### Which share of Ge replaced by Si brings Ge (diamond) to the wanted maximum zone-centre vibration frequency

You wanted to know at which share of Ge replaced by Si Ge (diamond) has a maximum zone-centre vibration frequency of 517 cm⁻¹, to within 4 cm⁻¹. I ran AM05 in SIESTA at several settings to find out. Only 0, 25, 50, 87.5 and 100 % are available as settings for these runs.

Starting at 50 %, the calculation gave 411 cm⁻¹. Since the value was too low and a single run gives no direction, I tried 100 % next and got 517 cm⁻¹. With that, the target of 517 cm⁻¹ is met within the tolerance, and the search is done.